### Which shear strain between [010] and [100] gives Al7Co3Ni2Pt2 (P2/m) the right mean nearest-neighbour distance

So, for Al7Co3Ni2Pt2 (P2/m): which shear strain between [010] and [100] brings its mean nearest-neighbour distance to 2.4572 Å, to within 0.0020 Å? We'll work it out with PBEsol, using VASP 6.6.1. The runs are limited to 0, +1.5, +3 and +4.5 %, with nothing in between.

We start at 0 % and get 2.4812 Å.

Here the first run already used the outermost setting and landed too high. With only one side left to try, we take +3 %, and the result is 2.4572 Å.

That's within the tolerance of the target, so we can stop here.